The task is to identify, from 16 crystals of four elements, a crystal whose volume per atom equals 27.38 Å³ within 0.70 Å³. I proceed candidate by candidate, calculating the volume per atom with HSE06 in VASP 6.6.1. The following table shows the mean atomic mass for each candidate, known in advance.

```
candidate    structure  mean atomic mass (u)
Cs2AgBiBr6       Fm-3m                 106.2
In4SeC2S           I-4                  74.3
MgGeSbAs    I2_12_12_1                  73.4
Sc2AlInN4         P4mm                  36.0
Sc2CuAgS4       P222_1                  48.7
Sr2YFeO6         Fm-3m                  41.6
AlBPN             P3m1                  20.7
Y2AlCu3O6         C2/m                  41.0
AlGa2InP4         Amm2                  50.6
Al2TeSeS            Cc                  58.5
YAl2Cu3O6         C2/m                  35.8
ScAg2SbS4         P2/m                  63.8
InCd2CuS4        I-42m                  66.4
ZnIn2SeS3           Cm                  67.2
GaCdSbSe           R3m                  95.7
Sc3In3WO12          R3                  45.0
```

Among crystals of four elements, a higher mean atomic mass has mostly gone together with a larger volume per atom in earlier results, and I let this guide my choice. The search starts with ZnIn2SeS3. Its volume per atom is 25.09 Å³. Since the value falls short of the target, the next candidate should have a higher mean atomic mass. I chose MgGeSbAs (73.4 u) and obtained 27.77 Å³. I thus arrive at MgGeSbAs, whose value of 27.77 Å³ meets the target of 27.38 Å³.